# Which of the crystals of space group Imm2 meets the minimum optical phonon frequency requirement

We search 12 crystals of space group Imm2 for a minimum optical phonon frequency of 31.36 cm⁻¹ within 5.00 cm⁻¹, running PET-OMat-S in UPET on one candidate after another.

Earlier calculations supply the bulk modulus for every candidate. The table collects these values.

| candidate | bulk modulus (GPa) |
|---|---|
| GePb3C2 | 60 |
| TaNbV2O8 | 201 |
| Ge2Sn5C3 | 75 |
| Hg5TeSe3S | 40 |
| Cd5Se4S | 46 |
| NbW3C4 | 350 |
| CoPdRuSi6 | 144 |
| HfCrN2 | 233 |
| HfVAsP | 135 |
| Ni2PdPt2 | 205 |
| TiNb3N4 | 300 |
| AlGa2As3 | 62 |

Among crystals of space group Imm2, those with a higher bulk modulus mostly have a higher minimum optical phonon frequency, according to earlier results. We use this to choose the next candidate.

1. The first candidate is GePb3C2, with a minimum optical phonon frequency of 46.68 cm⁻¹.
2. Too high. The next choice is Hg5TeSe3S, with a lower bulk modulus of 40 GPa, and it returns 16.27 cm⁻¹.
3. The straight line through the two latest results hits the target near a bulk modulus of 50 GPa. Cd5Se4S, at 46 GPa, is the nearest remaining choice and returns 34.11 cm⁻¹.

This crystal fits the target of 31.36 cm⁻¹, and the search stops here.